## Screening films that contain oxygen by electron affinity

Which of 13 films that contain oxygen had an electron affinity of 3.40 eV, within 0.10 eV? We calculated one candidate after another with BLYP in VASP. Before these calculations, the crystal structures were relaxed with PBEsol.

The band gap of each candidate was known from earlier calculations:

```
candidate        crystal structure                   film  band gap (eV)
ZrHfO4(010)                     Pc                 15.1 Å            3.5
La2MgTiO6(010)              P2_1/c                 11.1 Å            2.9
BiAsO4(001)                 I4_1/a                 11.6 Å            2.6
BiVO4(001)                  I4_1/a                 11.6 Å            2.1
AlInCdO4(11-20)                R3m                  8.3 Å            1.3
ZrO2(010)                     Pnma                  8.0 Å            4.6
ZrTiO4(100)                  I-4m2                  7.8 Å            3.0
YNbO4(001)                    P2/c                 10.5 Å            3.5
Ta2O5(010)                    Cmmm                 19.5 Å            1.0
ZrGeO4(001)                 I4_1/a                  7.9 Å            3.9
HfSiO4(010)                   Cmmm                 13.0 Å            1.6
MgTiO3(0001)                   R-3                  9.2 Å            3.6
HfO2(100)                        –  7 Å, O at the surface            3.6
```

In earlier results for films that contain oxygen, the electron affinity was mostly smaller when the band gap was larger. The candidates were chosen with this in mind.

For the first candidate, ZrTiO4(100), the electron affinity came out as 3.62 eV.

The value exceeded the target, so we moved to a larger band gap and took ZrHfO4(010) (3.5 eV), which gave 3.42 eV.

This crystal was the one sought, which ended the search.